At what biaxial strain in the (001) plane does the strain normal to the plane of HfTiFe2H2 (Amm2) reach 1.6 %, within 0.2 %? We answer this with PBE calculations in the unnamed code. Only -1.6, -0.8, +0.8 and +1.6 % can be used as settings for the runs.

The first run, at +1.6 %, gives -1.7 %. At this stage the value is too low. Given that a crystal that is stretched in a plane usually gets thinner across it, the next setting is +0.8 %, at -0.8 %. Drawing a straight line through the last two results suggests about -1.33 %. The nearest setting we can use is -1.6 %, giving 1.5 %. That is within the tolerance of the target, so the search stops here.

The runs described above are listed below in the order in which they were carried out.

| strain (%) | normal strain (%) |
|---|---|
| 1.6 | -1.7 |
| 0.8 | -0.8 |
| -1.6 | 1.5 |